### Searching crystals of space group I4/mmm that contain carbon for a given band gap

Among 10 crystals of space group I4/mmm that contain carbon, the goal is a band gap of 0.70 eV, within 0.06 eV. Candidates are calculated individually with WC using SIESTA. Here is the mean nearest-neighbour distance for each candidate, taken from earlier calculations:

| candidate | mean nearest-neighbour distance (Å) |
|---|---|
| CaC2 | 1.7087 |
| ZrHf2C3 | 2.3068 |
| Hf2TiC3 | 2.2146 |
| YC2 | 1.6952 |
| BaC2 | 1.8460 |
| Li2P2C | 2.0434 |
| Li2CN2 | 1.5811 |
| LaC2 | 1.7586 |
| Hf2WC3 | 2.2185 |
| MgC2 | 1.5899 |

For crystals of space group I4/mmm that contain carbon, earlier results show that those with a larger mean nearest-neighbour distance mostly have a smaller band gap. That helps decide which candidate to try next. Starting with BaC2, the calculated band gap is 1.38 eV. Since the result is too high, I moved to a crystal with a larger mean nearest-neighbour distance, namely Li2P2C (2.0434 Å), which gives 0.89 eV. Too high, so the next choice is Hf2TiC3, whose mean nearest-neighbour distance is larger at 2.2146 Å. The result is 0.00 eV. After three runs, the search ends without a match. Going by the results so far and the rule that guided the search, the crystal we want should have a mean nearest-neighbour distance between 2.0434 Å and 2.2146 Å, but none of the candidates left untried falls in that range. The closest result was that of Li2P2C, at 0.89 eV.